To find the pressure at which the lattice parameter c of LiZnSb (P6_3mc) comes to 6.9520 Å within 0.0100 Å, we ran PBE+D3 calculations in SIESTA. The possible settings were 0, 1.5, 3 and 6 GPa, and runs were restricted to these.

At 0 GPa, the first calculation gave 7.1105 Å. Because pressure usually shortens the lattice parameters and the last result was too high, the next setting followed directly: 3 GPa. Its run gave 6.9586 Å. The value was within the tolerance, so we stopped after two runs.